The aim is to find, among 10 crystals of three elements, a crystal whose longitudinal speed of sound comes to 7.11 km/s within 0.10 km/s. The longitudinal speed of sound of one candidate at a time is calculated with PET-OMAD-S in UPET. The table below shows the mean nearest-neighbour distance of every candidate, as known from earlier calculations.

| candidate | structure | mean nearest-neighbour distance (Å) |
|---|---|---|
| ScZrRu2 | P4/mmm | 2.77 |
| Al2CdTe4 | I-4 | 2.66 |
| Ge3Sn3N8 | R3 | 1.89 |
| Al4AsP3 | P3m1 | 2.38 |
| NbAlRu2 | Heusler | 2.65 |
| MgCd7Si4 | P-43m | 2.75 |
| ZrHf3N4 | P4/mmm | 2.23 |
| YRu2Si2 | I4/mmm | 2.51 |
| ZrNiSi | Pnma | 2.46 |
| RbW2O6 | Fm-3m | 2.03 |

In earlier results for crystals of three elements, a lower longitudinal speed of sound mostly appears together with a larger mean nearest-neighbour distance, and the search used this relation to decide which candidates to calculate.

1. A first calculation, for ZrNiSi, returns 6.51 km/s.
2. To bring the value up, the search turns to Al4AsP3, which has a smaller mean nearest-neighbour distance of 2.38 Å. Its result is 6.97 km/s.
3. The value falls short, so ZrHf3N4 is calculated next, as its mean nearest-neighbour distance of 2.23 Å is smaller. This gives 6.13 km/s.
4. The result for ZrHf3N4 moved away from the target, against the rule of thumb, which shows that the mean nearest-neighbour distance is not all that matters. The search continues from here. Since the value lies below the target, the search moves to a smaller mean nearest-neighbour distance and takes RbW2O6 (2.03 Å), which yields 7.17 km/s.

This crystal is therefore the one the search was looking for, found after four runs.